The aim is to find, among 9 films that contain copper, a crystal whose density of states near the Fermi level is 0.445 states/eV per atom to within 0.020 states/eV per atom. Each candidate is calculated in turn with optB88-vdW using SIESTA 5.4.2.

Here are the values of mean nearest-neighbour distance for the candidates, all from earlier calculations:

| candidate | crystal structure | film | mean nearest-neighbour distance (Å) |
|---|---|---|---|
| Fe2NiCu3(010) | – | 11 Å, Fe at the surface | 2.4961 |
| NiCu3Ag2(010) | – | 11 Å, Ag at the surface | 2.5717 |
| Cu4SbAs(001) | – | 12 Å, As at the surface | 2.5782 |
| TiCu2(001) | – | 9 Å, Cu at the surface | 2.5621 |
| BaCu2As2(101) | – | 8 Å, As at the surface | 2.6042 |
| CoNiCu(110) | Imm2 | 10.1 Å | 2.4451 |
| Cu4SnSb(001) | – | 12 Å, Sn at the surface | 2.6180 |
| BaCu2BiAs(101) | – | 8 Å, Bi at the surface | 2.6820 |
| Cu2Sb(001) | – | 12 Å, Sb at the surface | 2.6206 |

The choice of candidates is guided by earlier results for films that contain copper, in which a larger mean nearest-neighbour distance has mostly gone together with a lower density of states near the Fermi level.

Fe2NiCu3(010) was calculated first and gives a density of states near the Fermi level of 0.817 states/eV per atom. As the result lies above the target, the search continues with Cu4SbAs(001), where the mean nearest-neighbour distance is larger at 2.5782 Å, and obtains 0.437 states/eV per atom. This crystal fits the requirement, so no further candidates need to be checked.